# Finding the strain along [100] under uniaxial stress that gives Si2N2O (Cmc2_1) a desired minimum direct gap

Here the question is at which strain along [100] under uniaxial stress the minimum direct gap of Si2N2O (Cmc2_1) comes to 4.742 eV (within 0.020 eV). Calculations with PBEsol in Quantum ESPRESSO provide the answer. We used structures that had previously been relaxed with PBE. Runs are available at -2, -1, 0, +1 and +2 % and at no other settings.

The first run, at 0 %, gives 4.839 eV. The value lies above the target. With only one point we cannot tell the direction, so we tried −1 % next and obtained 4.910 eV. From a straight line through the last pair of results, the target should be reached near +1.4 %. The nearest setting available to us is +1 %, and it yields 4.755 eV. That result lies within the tolerance, and no further runs were needed. The search took three runs in total.